For Cu2HgSiS4 (I-42m), the pressure is varied until the lattice parameter a comes to 5.3489 Å within 0.0050 Å, with each run calculated by PET-MAD-S 1.6+D3(BJ) in UPET 0.3.1. Runs are possible only at the following settings: 0, 2, 4, 6 and 8 GPa.

Starting at 0 GPa, the calculation gives 5.4381 Å. So far the result is too high. It is known that pressure usually shortens the lattice parameters. Following this, the search moves to 4 GPa and obtains 5.3742 Å. Following a linear estimate from the last two results, the target lies near 5.6 GPa, so the next run is at 6 GPa. It gives 5.3494 Å. After three runs, 6 GPa gives 5.3494 Å, which is close enough to 5.3489 Å.